This memo sets out a search for the biaxial strain in the (001) plane giving CsAgO (I4/mmm) a minimum direct gap of 2.652 eV within 0.010 eV, using HSE06 calculations in the unnamed plane-wave code. Before these calculations, all structures had been relaxed using PBE. Only the settings -2, -1, 0, +1 and +2 % are available for calculation.

Starting at 0 %, the value obtained is 2.728 eV. The result exceeds the target, but one run cannot show the trend. A second run at -2 % gives 2.842 eV. Drawing a straight line through the two most recent results puts the target near +1.3 %. At +1 %, the closest available setting, the result is 2.674 eV. The step helped but did not go far enough. The next run, at +2 %, gives 2.625 eV. No setting meets the tolerance. The target of 2.652 eV lies between the results for +1 % and +2 %, which are neighbouring settings, but neither is close enough. The nearer is +1 %, at 2.674 eV. A straight line between the two results reaches the target at about +1.4 %.